Calculations with PBE+D3 in GPAW 26.7.0 are used to determine the strain along [110] under uniaxial stress at which the volume per atom of MgAlHC (P4/mmm) equals 9.809 Å³, within 0.006 Å³. Calculations are available only at the following settings: -1.5, -0.75, 0, +0.75 and +1.5 %.

Starting at 0 %, the calculation returns 9.821 Å³.

It is known that stretching a crystal usually gives it more volume. As the value was too high, the search moved to −1.5 %, and the result was 9.765 Å³.

Since the results at −1.5 % and 0 % bracket the target, a run is made at −0.75 %, which lies between them. It gives 9.793 Å³.

Neither −0.75 % nor 0 % gives a result within the tolerance of the target value, although the target of 9.809 Å³ lies between their results and no setting lies between them. The best available result is 9.821 Å³, at 0 %. By linear interpolation, the target would be reached near −0.32 %.

All runs are collected in the following table in the order of execution.

| strain (%) | volume per atom (Å³) |
|---|---|
| 0 | 9.821 |
| −1.5 | 9.765 |
| −0.75 | 9.793 |